**Tuning the mean nearest-neighbour distance of ScFeBi2O6 (R3) by biaxial strain in the (0001) plane**

The aim here is to find the biaxial strain in the (0001) plane at which the mean nearest-neighbour distance of ScFeBi2O6 (R3) reaches 2.0911 Å, within 0.0010 Å. The calculations use PET-OMat-S in UPET. The settings available for the runs were -2.4, -1.2, 0, +1.2 and +2.4 %, and no others.

Starting with -1.2 %, we get 2.0837 Å. The value so far is too low. Since stretching a crystal usually moves its atoms apart, the next setting should lie on the side that corrects this, so we try 0 %, which gives 2.0905 Å. With this result inside the tolerance, we can stop the search.